Value of biaxial strain in the (001) plane giving a required band gap for Zr3HfO8 (Amm2)

At which biaxial strain in the (001) plane does the band gap of Zr3HfO8 (Amm2) reach 3.715 eV, within 0.020 eV? Calculations with LDA in GPAW 26.7.0 answer this. The crystal structures had been relaxed with PBE before these calculations. The settings open to calculation are -0.75, 0, +0.75 and +1.5 %, and no others.

The first run, at 0 %, gives 4.019 eV. The result lies above the target, and a single run gives no direction. The run at -0.75 % gives 4.085 eV. The change was in the wrong direction. A run at +0.75 % yields 3.871 eV. A straight line through the last two runs reaches the target at about +1.84 %. The nearest available setting, +1.5 %, gives 3.728 eV. This is within the tolerance. The search is complete after four runs.